Selecting among films with (100) faces that contain palladium by maximum atomic spin moment

We look for a crystal with a maximum atomic spin moment of 1.886 μB, within 0.050 μB, among 8 films with (100) faces that contain palladium. Candidates are calculated one at a time with LDA, using SIESTA. The crystal structures had been relaxed with PBEsol before these calculations were run.

Earlier calculations give the density of states near the Fermi level of each candidate, as listed below.

```
candidate      crystal structure                     film  DOS within 0.2 eV of the Fermi level (states/eV per atom)
NiPd(100)                   C2/m                   17.1 Å                                                      1.658
Co4Pd2Ir(100)                  –  10 Å, Ir at the surface                                                      1.197
FeCo2Pd2(100)               C2/m                   10.9 Å                                                      1.087
Ni3Pd(100)                  Pmmn                    4.1 Å                                                      1.935
Co3Pd(100)                  Imm2                    7.7 Å                                                      1.221
Ni5Pd2(100)                 C2/m                   12.0 Å                                                      1.715
CoPd(100)                   Pmmn                    7.9 Å                                                      1.143
Co4NiPd2(100)                  –  10 Å, Ni at the surface                                                      1.196
```

Earlier results for films with (100) faces that contain palladium show that those with a higher density of states near the Fermi level mostly have a smaller maximum atomic spin moment. This guides the choice of candidates.

First, NiPd(100) is calculated, giving 0.847 μB. This is too low, so the next candidate has a lower density of states near the Fermi level: Co4NiPd2(100), whose density of states near the Fermi level is 1.196 states/eV per atom. It gives 1.746 μB. A linear estimate puts the target at a density of states near the Fermi level of about 1.124 states/eV per atom. Of the remaining crystals, CoPd(100) comes closest with 1.143 states/eV per atom, and its calculation gives 2.063 μB. The search stops here. Based on the results collected and the rule used for the search, the crystal we are looking for should have a density of states near the Fermi level between 1.143 states/eV per atom and 1.196 states/eV per atom, but no candidate that has not yet been tried lies in that interval. The nearest value found was 1.746 μB, for Co4NiPd2(100).